Which of 11 crystals of space group I-42m has a Debye temperature of 955.95 K within 20.00 K is determined by PBE calculations in VASP, one candidate at a time.

The mean nearest-neighbour distance of each candidate is known from earlier calculations:

| candidate | mean nearest-neighbour distance (Å) |
|---|---|
| KNbAg2S4 | 2.478 |
| Si7C | 2.105 |
| Si7Sn | 2.396 |
| Si7Ge | 2.373 |
| Mg2ZnCdS4 | 2.417 |
| KAg2PS4 | 2.345 |
| Si7Pb | 2.403 |
| KLi2PS4 | 2.318 |
| MgBe3O4 | 1.709 |
| Li3PSe4 | 2.368 |
| Al4As3P | 2.429 |

Among crystals of space group I-42m, a larger mean nearest-neighbour distance has mostly gone with a lower Debye temperature in earlier results. The search uses this as a guide.

The search begins with Mg2ZnCdS4, at 305.15 K. This is too low, so a crystal with a smaller mean nearest-neighbour distance is next: MgBe3O4, at 1.709 Å. It gives 957.34 K. The result meets the target of 955.95 K within tolerance, and the search ends with this crystal after two runs.